**Minimum direct gap of SiP2O7 (P6_3/m) as a function of biaxial strain in the (0001) plane**

For SiP2O7 (P6_3/m), the minimum direct gap depends on the biaxial strain in the (0001) plane. Using PBEsol in GPAW 26.7.0, we search for the biaxial strain in the (0001) plane that gives 5.91 eV, within 0.01 eV. Consider only -1, 0, +1 and +2 %, since runs at any other setting are not possible here.

Start with 0 %. The result is 6.08 eV. The first value lies above the target. A second run at -1 % is needed to find the direction, and it yields 6.15 eV.

A straight line through the last two runs reaches the target at about +2.4 %. The nearest available setting is +2 %, which gives 5.91 eV. Since this agrees with the target 5.91 eV within the tolerance, the search stops here.